This search looks for the biaxial strain in the (10-10) plane at which the mean nearest-neighbour distance of YRu3Si2 (P6/mmm) equals 2.531 Å, with a tolerance of 0.001 Å. The calculations are done with PBEsol in VASP. Calculations are available only at -2, -1, 0, +1 and +2 %.

Run one is made at -2 % and gives 2.500 Å. It is established that stretching a crystal usually moves its atoms apart. With the value so far too low, the search continues at 0 %. The result is 2.531 Å. The target was 2.531 Å. This result is within the tolerance, so no further run is needed.